Finding the biaxial strain in the (010) plane that gives Mg2SiGeN4 (Pc) a chosen mean nearest-neighbour distance

For Mg2SiGeN4 (Pc), we search for the biaxial strain in the (010) plane that gives a mean nearest-neighbour distance of 1.8540 Å within 0.0010 Å. The calculations use MACE-MPA-0 in MACE. The available settings are -0.75, 0, +0.75 and +1.5 %, and no others.

A first calculation at 0 % gives 1.8564 Å. So far the result is too high, and stretching a crystal usually moves its atoms apart. The search therefore continues with -0.75 % and obtains 1.8503 Å. Since -0.75 % and 0 % are adjacent settings whose results lie on either side of 1.8540 Å, and neither lies within the tolerance, the search stops here. It reports 0 % as the closest, with 1.8564 Å, and estimates from a straight line that the target corresponds to about -0.30 %.